### Which of the crystals of space group P6_3/mmc has the wanted elastic constant C12

The target is an elastic constant C12 of 80.0 GPa, with a tolerance of 8.0 GPa, among 15 crystals of space group P6_3/mmc. Each candidate is calculated separately with PET-OMat-S in UPET. The table lists the mean nearest-neighbour distance for each candidate, as obtained in earlier calculations.

| candidate | mean nearest-neighbour distance (Å) |
|---|---|
| AlW2N | 2.34 |
| CrMoN2 | 2.07 |
| HfCu3 | 2.64 |
| Pt5B4 | 2.17 |
| Al | 2.84 |
| TaN | 2.23 |
| Cr4AlN3 | 2.09 |
| Ac3Ge | 3.51 |
| InCoNi | 2.53 |
| Ni2Pd | 2.45 |
| Li3P | 2.48 |
| ZrAs | 2.71 |
| Zr4AlN3 | 2.37 |
| Ta3C2 | 2.18 |
| FeRu3 | 2.58 |

For crystals of space group P6_3/mmc, earlier results link a larger mean nearest-neighbour distance to a lower elastic constant C12 in most cases. This is used to pick the next candidate. The first candidate is HfCu3, with an elastic constant C12 of 122.8 GPa. To bring the value down, the next candidate has a larger mean nearest-neighbour distance: Al (2.84 Å). The result is 56.9 GPa. Drawing a straight line through the last two results gives a mean nearest-neighbour distance of roughly 2.77 Å. The closest remaining match is ZrAs at 2.71 Å, with a result of 75.8 GPa. That result is within the tolerance of the target, so this is the crystal the search was after.